**Biaxial strain in the (0001) plane as a means of setting the density of Si2GeSn (P3m1)**

At which biaxial strain in the (0001) plane does the density of Si2GeSn (P3m1) come to 4.032 g/cm³, to within 0.020 g/cm³? Calculations with PBE in VASP are used to answer this. Calculations are available only at the following settings: -3, -1.5, 0, +1.5 and +3 %.

The initial setting is 0 %, and the corresponding result is 4.128 g/cm³. So far the result is too high. It is known that stretching a crystal usually lowers its density. The search therefore moves to +1.5 %, which yields 4.024 g/cm³. The run at +1.5 %, giving 4.024 g/cm³, satisfies the target of 4.032 g/cm³. In all, two runs were made.